Question: which of 9 crystals that contain carbon reaches a density of 4.801 g/cm³, within 0.200 g/cm³? Candidates are taken one by one and calculated with optB88-vdW in VASP 6.6.1.

Each candidate's mean atomic mass is known beforehand:

```
candidate	structure	mean atomic mass (u)
ZrVC2	R-3m	42
CaC2	I4/mmm	21
TaNbC2	R-3m	74
GeC	zinc blende	42
V3B2C	Amm2	31
HfTiC2	P4/mmm	63
MoSi2C3	P3m1	31
CaPbB4C4	I422	34
Ti2CN	P-6m2	30
```

For crystals that contain carbon, earlier results suggest that mean atomic mass and density rise together: a higher mean atomic mass usually means a higher density. This is how the candidates are chosen.

1. First calculated: GeC, giving 5.628 g/cm³.
2. Too high, so a lower mean atomic mass is wanted next. CaPbB4C4, with 34 u, gives 4.849 g/cm³.

This crystal is the one that was looked for, so the search stops here.